The task is to find the biaxial strain in the (0001) plane at which IrRu (P-3m1) has a Fermi velocity of 5.373 ×10⁵ m/s, give or take 0.010 ×10⁵ m/s. We use r2SCAN in VASP 6.6.1 and try one setting after another. Only -3, -2, -1 and 0 % are available as settings for the runs, and any answer must be chosen from among them.

The first run is made at −2 % and gives a value of 5.513 ×10⁵ m/s. So far the result is too high. With only one point we do not know which way the setting should move, so a second run at −1 % follows, giving 5.441 ×10⁵ m/s. If we draw a straight line through the two most recent results, it meets the target near −0.1 %. We therefore run at 0 %, the closest available setting, and get 5.378 ×10⁵ m/s. That result is close enough to the target, 5.373 ×10⁵ m/s, and the search ends after three runs.

Before moving on, let us collect the runs we have just described in one table, keeping the order in which they were done.

```
strain (%)  mean Fermi velocity (×10⁵ m/s)
−2                                   5.513
−1                                   5.441
0                                    5.378
```